At which strain along [001] under uniaxial stress does the mean nearest-neighbour distance of Mg2Si (antifluorite) reach 2.7475 Å, within 0.0010 Å? To answer this, we ran PBEsol calculations in Quantum ESPRESSO. Runs exist for -1.5, 0, +1.5 and +3 % and for no other settings.

At +3 %, the first result is 2.7576 Å. So far the result is too high. We know that stretching a crystal usually moves its atoms apart, so the search moves to 0 %. That run gives 2.7385 Å.

A linear estimate from the last two runs points to about +1.4 %. We use +1.5 %, the closest setting available, and get 2.7478 Å. This is close enough to the target of 2.7475 Å, and the search ends after three runs.